## Selecting from crystals of space group P-43m by linear thermal expansion coefficient at 300 K

Sought here is a crystal among 8 crystals of space group P-43m with a linear thermal expansion coefficient at 300 K of 2.01 ×10⁻⁶/K, within 0.10 ×10⁻⁶/K. Values come from PBEsol in Quantum ESPRESSO 7.5, one candidate at a time. The bulk modulus of each candidate is known from earlier calculations, as listed below.

| candidate | bulk modulus (GPa) |
|---|---|
| Ga4SbAs3 | 64.14 |
| Al3InSb4 | 51.25 |
| BeCd3Te4 | 45.76 |
| Al3InAs4 | 68.01 |
| AlB3N4 | 315.53 |
| Cd4TeSe3 | 49.12 |
| Al3InP4 | 81.77 |
| Si7C | 110.39 |

The choice is guided by earlier results for crystals of space group P-43m: where the bulk modulus is higher, the linear thermal expansion coefficient at 300 K is mostly smaller.

For Cd4TeSe3, the first candidate, the linear thermal expansion coefficient at 300 K is 4.28 ×10⁻⁶/K. Since the result exceeds the target, Al3InP4 follows, with a higher bulk modulus of 81.77 GPa, and yields 3.32 ×10⁻⁶/K. Drawing a straight line through the last two points suggests a bulk modulus of roughly 126.32 GPa, so Si7C (110.39 GPa) is next. It gives 1.99 ×10⁻⁶/K. With a result matching 2.01 ×10⁻⁶/K, this crystal is the one looked for. It took three runs.